Among 8 crystals of space group P-4m2 that contain nitrogen, the crystal with a minimum optical phonon frequency of 87 cm⁻¹, within 5 cm⁻¹, was searched for by calculating candidates individually with PBEsol in Quantum ESPRESSO.

Values of mean nearest-neighbour distance for each candidate, taken from earlier calculations, are listed below.

| candidate | mean nearest-neighbour distance (Å) |
|---|---|
| KLiSnN2 | 2.242 |
| FeCoN2 | 1.803 |
| GaAlN2 | 1.915 |
| Ga3BP2N2 | 1.987 |
| NaHfCuN2 | 2.199 |
| GaInN2 | 2.016 |
| RbTiCuN2 | 2.187 |
| YScN2 | 2.149 |

Among crystals of space group P-4m2 that contain nitrogen, earlier results show that a larger mean nearest-neighbour distance generally goes with a lower minimum optical phonon frequency. This trend guided the choice of candidates. For the first candidate, YScN2, the calculation gave 204 cm⁻¹. The result lies above the target. The next candidate, KLiSnN2, has a larger mean nearest-neighbour distance (2.242 Å) and gave 89 cm⁻¹. As the value lies within the tolerance, this is the crystal sought, found after two runs.